The question here is at which strain along [100] under uniaxial stress the volume per atom of ZrHfNbN3 (Imm2) reaches 11.166 Å³, within 0.010 Å³. We answer it with PBEsol calculations in VASP 6.6.1. The available settings are limited to -2, -1, 0, +1 and +2 %.

We start at 0 % and get 11.211 Å³.

Our current value is too high, and stretching a crystal usually gives it more volume. The search therefore moves to -1 %, which gives 11.165 Å³.

This lies within the tolerance around the target of 11.166 Å³, and the search stops after two runs.

By interpolation between the runs, the setting for exactly 11.166 Å³ is close to -0.98 %.